# A search over the pressure for a desired lattice parameter a in Si3GeSnC3 (P3m1)

The question considered here is which pressure brings the lattice parameter a of Si3GeSnC3 (P3m1) to 3.037 Å, to within 0.002 Å. It is answered by calculations in VASP 6.6.1 with r2SCAN+rVV10. Runs were possible at 0, 1.5, 3, 4.5 and 6 GPa only, and the discussion below is confined to these settings.

A first run is made at 0 GPa, yielding 3.073 Å. At 1.5 GPa, the calculation gives 3.063 Å. This setting was selected because the preceding value was too high and because pressure usually shortens the lattice parameters. Linear estimation from the two latest runs suggests a setting of about 5.4 GPa. The nearest available choice, 6 GPa, is calculated next and yields 3.037 Å. This lies within the tolerance, and the search therefore ends after three runs.